**Which of the films with (010) faces has the wanted ionisation energy**

The ionisation energy is to be 5.751 eV, within 0.080 eV, for one of 14 films with (010) faces. Candidates are calculated singly with PBEsol, using GPAW 26.7.0. The candidates and their band gaps, as found in earlier calculations, are given in the table.

```
candidate,crystal structure,film,band gap (eV)
B4PN3(010),Cm,6.8 Å,2.0
RbK2Cl3(010),Immm,9.5 Å,4.9
Ag2S(010),Cmcm,13.9 Å,1.1
Mg2Cd3Te3Se2(010),Cm,6.7 Å,1.8
Na2ZnSnO4(010),C2/m,6.3 Å,1.3
Ga5AsP4(010),Cm,5.8 Å,0.3
CsSO2F(010),Pnma,9.5 Å,4.0
PtI2(010),P2_1/c,17.0 Å,0.5
Si2Ge3Sn(010),Cm,"8.1 Å, H-capped",1.1
Sc2AlIn3N6(010),C2/m,14.4 Å,0.4
CsI3(010),Pnma,13.6 Å,1.8
LiC(010),Immm,7.2 Å,2.5
SnSiO4(010),P2_1/c,4.6 Å,2.2
Si3Ge(010),Cc,"6.7 Å, H-capped",0.5
```

Earlier results suggest that, for films with (010) faces, a larger band gap usually comes with a higher ionisation energy, so we choose accordingly.

We begin with PtI2(010), which gives 5.527 eV.

The value is too low. Moving to a larger band gap, Ag2S(010) (1.1 eV) gives 5.757 eV.

That matches the target within the tolerance, and the search is complete after two runs.